I now ask what strain along [001] under uniaxial stress brings the minimum direct gap of ScAlN2 (Cm) to 3.34 eV, allowing a tolerance of 0.05 eV. To find out, I carried out a series of r2SCAN calculations in VASP 6.6.1. The available data are limited to the settings -3, -1.5, 0, +1.5 and +3 %.

A first calculation at 0 % yields 3.07 eV. This is too low. Since one run does not tell me in which direction to move, I made a second run at +1.5 %, which gives 3.36 eV. With this result inside the tolerance, no further runs are needed. The search took two runs.